This part of the data set asks at which biaxial strain in the (0001) plane the mean nearest-neighbour distance of Si3N4 (P6_3/m) reaches 1.756 Å, within 0.001 Å. The answer comes from calculations with PET-OMat-S in UPET. The settings covered by the runs are 0, +0.75, +1.5 and +2.25 %. No other settings can be checked with this data.

The search starts at +0.75 %, where the result is 1.751 Å. We know that stretching a crystal usually moves its atoms apart. With the value so far too low, the next run is placed at +1.5 %. It gives 1.756 Å. This is within the tolerance, and the search ends after two runs.